Locating a crystal with a set effective electron mass among crystals of four elements

Sought: one of 11 crystals of four elements with an effective electron mass of 0.332 mₑ, within 0.020 mₑ. Candidates are calculated one at a time with r2SCAN in VASP 6.6.1. The band gap of each candidate, known from earlier calculations, is listed below.

\begin{tabular}{lrr}
\hline
candidate & structure & band gap (eV) \\
\hline
MgZnCd2O4 & Cmc2\_1 & 1.0 \\
KScSiO4 & P6\_3 & 4.8 \\
GaCd2AuS4 & I-42m & 0.8 \\
CaZnC2O6 & R-3 & 4.7 \\
InAg2BSe4 & I-4 & 0.9 \\
Na3CaYSe4 & P-43m & 3.1 \\
K8SiSn3O12 & Pm & 3.0 \\
GaInB2N4 & Pm & 1.0 \\
LaTaN2O & Fmmm & 1.0 \\
Cd4Hg2Se3S3 & P3m1 & 0.4 \\
Si2GeSnS8 & P3 & 1.2 \\
\hline
\end{tabular}

The choice is guided by earlier results for crystals of four elements: a larger band gap usually comes with a larger effective electron mass.

Starting with GaInB2N4 gives an effective electron mass of 0.284 mₑ. The value lies below the target, so Si2GeSnS8 is chosen for its larger band gap, 1.2 eV. It yields 0.328 mₑ. That is close enough to the target, and this crystal is the one looked for.